## Crystals of space group P-4m2 that contain sulfur: selection by band gap

This section searches 8 crystals of space group P-4m2 that contain sulfur for one with a band gap of 0.566 eV to within 0.100 eV, calculating the band gap of each candidate in turn with LDA (VWN) in FLEUR MaX-R8.1. All structures had been relaxed with PBEsol before these calculations. The mean atomic mass of each candidate is already known:

| candidate | mean atomic mass (u) |
|---|---|
| Hg2SeS | 128.05 |
| Cd2SeS | 83.96 |
| Zn2SeS | 60.45 |
| Mg2SeS | 39.91 |
| Zr2SiGeS2 | 57.88 |
| Cu2SO | 43.79 |
| ZnBeS2 | 34.63 |
| Zn2SO | 44.70 |

For crystals of space group P-4m2 that contain sulfur, earlier results indicate that the band gap is mostly smaller when the mean atomic mass is higher. This is used to select candidates.

Starting with Hg2SeS gives 0.000 eV. Since the result falls short of the target, the search turns to Cd2SeS, whose mean atomic mass is lower, at 83.96 u. Its result is 0.555 eV. The target of 0.566 eV is met by Cd2SeS, at 0.555 eV. Total: two runs.